Among 14 crystals of space group P2/m, the search looks for a band gap of 1.686 eV, within 0.100 eV. Each candidate is calculated in turn with HSE06 in VASP 6.6.1. The geometries come from an earlier relaxation with PBE+D3(BJ). The mean atomic mass of each candidate is already known:

| candidate | mean atomic mass (u) |
|---|---|
| Sn2SeS3 | 69 |
| GeSn3S8 | 57 |
| AuBiH4O4 | 47 |
| TiSnSe4 | 80 |
| TiPtSe2S2 | 78 |
| Bi4Te3Se3 | 146 |
| HfTiS4 | 59 |
| HfPtSe2S2 | 99 |
| Hf3TiS8 | 70 |
| InAgI4 | 122 |
| PtSnSe2S2 | 89 |
| ZrHf3Se8 | 105 |
| GaCuCl4 | 46 |
| GeSn3O8 | 46 |

Among crystals of space group P2/m, a higher mean atomic mass has mostly gone with a smaller band gap in earlier results, and the choice follows this.

First: GeSn3O8, with a band gap of 3.429 eV.

That is too high, so a crystal with a higher mean atomic mass is next: HfPtSe2S2, at 99 u. It gives 1.067 eV.

On a straight line through the last two points, the target lies near a mean atomic mass of 85 u. PtSnSe2S2 (89 u) is nearest and yields 0.823 eV.

The result for PtSnSe2S2 moved away from the target, against the rule of thumb. Mean atomic mass is not all that counts. The search goes on. To bring the value up, HfTiS4 follows, whose mean atomic mass of 59 u is lower. Result: 0.806 eV.

The rule of thumb fails for HfTiS4, whose result moved off target. Since mean atomic mass is not all that counts, more candidates follow. To bring the value up, AuBiH4O4 follows, whose mean atomic mass of 47 u is lower. Result: 3.251 eV.

A linear estimate gives a mean atomic mass of about 55 u. The closest remaining candidate is GeSn3S8, at 57 u, with 1.746 eV.

This is the crystal that was sought, and the search ends.